**Si5Ge (I-4m2): the pressure required for a specified mean nearest-neighbour distance**

Calculations with PBEsol in VASP 6.6.1 were used to establish the pressure at which Si5Ge (I-4m2) attained a mean nearest-neighbour distance of 2.3400 Å, with a tolerance of 0.0030 Å. The grid of settings comprised 0, 1, 2 and 4 GPa only.

Starting at 0 GPa, we obtained 2.3622 Å.

The value obtained so far was too high. Since pressure usually brings the atoms closer together, the next run used 2 GPa, which gave 2.3456 Å.

The target had not yet been reached, although the last step went the right way, so the next run was made at 4 GPa, with the result 2.3304 Å.

Between 2 GPa and 4 GPa, two adjacent settings, the results enclosed the target of 2.3400 Å, but neither came within the tolerance. The closer of the two was 2 GPa, which gave 2.3456 Å. By linear interpolation, the target would be reached at about 2.7 GPa.